Which of the crystals of space group P-4m2 that contain arsenic has the volume per atom we want

Which of 15 crystals of space group P-4m2 that contain arsenic has a volume per atom of 26.6 Å³, within 0.5 Å³? To find out, we run PET-OMat-S calculations in UPET, one candidate per run.

For every candidate, we already know the mean atomic mass, listed here:

```
candidate    mean atomic mass (u)
AlGa2AsN4                      37
Mg2ZnAs2                       53
Al2AsP                         40
Ga3Sb2As                       88
Mn2AgPdAs2                     79
GaSbAs2                        85
CuAsTe2                        98
Al3Sb2As                       67
TiAl2GaAs4                     59
Al6AsP5                        33
GaInAs2                        84
In3AgAs2Te2                   107
Ga2BiAs                       106
Al3AgAs2Te2                    74
Al3GaSb2As2                    68
```

Earlier results for crystals of space group P-4m2 that contain arsenic show that those with a higher mean atomic mass mostly have a larger volume per atom, so we use that to choose.

First up is Ga3Sb2As, at 27.9 Å³. The value is too high. A crystal with a lower mean atomic mass is taken next, GaInAs2 (84 u), and gives 26.7 Å³. So this is the crystal we were looking for.